Screening crystals of space group Cmcm by maximum zone-centre phonon frequency without LO shift

We search 16 crystals of space group Cmcm for a maximum zone-centre phonon frequency without LO shift of 747.8 cm⁻¹ within 100.0 cm⁻¹, computing one candidate at a time with PBE in VASP 6.6.1.

The table below lists the mean nearest-neighbour distance of each candidate, taken from earlier calculations.

<table>
<tr><th>candidate</th><th>mean nearest-neighbour distance (Å)</th></tr>
<tr><td>Na2AuP</td><td>2.6722</td></tr>
<tr><td>Na2PdAs2</td><td>2.7222</td></tr>
<tr><td>LiH2ClO</td><td>1.4401</td></tr>
<tr><td>WO3</td><td>1.8233</td></tr>
<tr><td>Ge3Sn</td><td>2.5354</td></tr>
<tr><td>CoSO4</td><td>1.5747</td></tr>
<tr><td>BaSi</td><td>2.9591</td></tr>
<tr><td>K2LiSb</td><td>3.1458</td></tr>
<tr><td>K2AgSb</td><td>3.1649</td></tr>
<tr><td>NbAsO4</td><td>1.8933</td></tr>
<tr><td>RbAuSe</td><td>2.8038</td></tr>
<tr><td>Au2SiP2</td><td>2.3078</td></tr>
<tr><td>CoB</td><td>1.9586</td></tr>
<tr><td>RbHO</td><td>1.5737</td></tr>
<tr><td>YSi</td><td>2.7283</td></tr>
<tr><td>SrSi</td><td>2.8772</td></tr>
</table>

For crystals of space group Cmcm, previous calculations show that mean nearest-neighbour distance and maximum zone-centre phonon frequency without LO shift mostly move in opposite directions. A larger mean nearest-neighbour distance thus points to a lower maximum zone-centre phonon frequency without LO shift, and we choose accordingly. You start with CoSO4, which gives 1110.7 cm⁻¹. Since the value exceeds the target, WO3 comes next, with a larger mean nearest-neighbour distance of 1.8233 Å. It gives 968.1 cm⁻¹. A straight line through the two latest results reaches the target at a mean nearest-neighbour distance of about 2.2074 Å. The best match left is Au2SiP2 (2.3078 Å), and it yields 547.1 cm⁻¹. A linear estimate from the last two results points to a mean nearest-neighbour distance near 2.0768 Å. The closest remaining candidate is CoB (1.9586 Å), which yields 687.2 cm⁻¹. That matches the target of 747.8 cm⁻¹, and the search ends after four runs.